Question: which of 10 films with (010) faces has an ionisation energy of 6.52 eV, within 0.10 eV? We calculate the ionisation energy one candidate at a time, using r2SCAN in the unnamed code. For each candidate, the band gap is known from earlier calculations. The table lists these values.

```
candidate         crystal structure    film  band gap (eV)
YSc2In2N5(010)                 Imm2   9.2 Å          1.393
SiGeO4(010)                  P2_1/c   4.4 Å          3.967
SnPb4Te2S3(010)                I4mm  12.5 Å          0.648
Al2SiGeO7(010)                   Cm   7.8 Å          3.628
SrW2O6(010)                    C2/m   4.4 Å          2.999
ScAl3Ga2N6(010)                C2/m  13.4 Å          0.839
Mg2Zn2CdTe5(010)               Imm2   8.9 Å          2.393
LaSi(010)                      Pnma   4.0 Å          0.407
La3LuO6(010)                     Cm   3.8 Å          3.203
ZnGaAgSe3(010)                   Cm   8.0 Å          1.979
```

We pick candidates using earlier results for films with (010) faces. In that group, band gaps and ionisation energies mostly rise together. Candidate 1 is LaSi(010). It gives 2.62 eV. Since the value is too low, we look for a larger band gap. SrW2O6(010) has 2.999 eV. It gives 6.57 eV. This crystal meets the target of 6.52 eV within the tolerance. We stop here, after two runs.